The aim is to find the strain along [001] under uniaxial stress at which KLaSn2O6 (P4/mmm) has a minimum direct gap of 1.76 eV, to within 0.02 eV. Calculations use PBEsol in Quantum ESPRESSO 7.5. Calculations can be done at -2, -1, 0, +1 and +2 % only, which sets the resolution of the answer.

A first run at -2 % yields 2.10 eV. Run one was made at the edge of the available settings. Its value was too high, which leaves settings on one side only. Setting -1 % comes next and gives 2.01 eV. The straight line through the last two results meets the target at roughly +1.8 %. Running at the nearest setting, +2 %, gives 1.77 eV. With this, the target is met and the search is complete.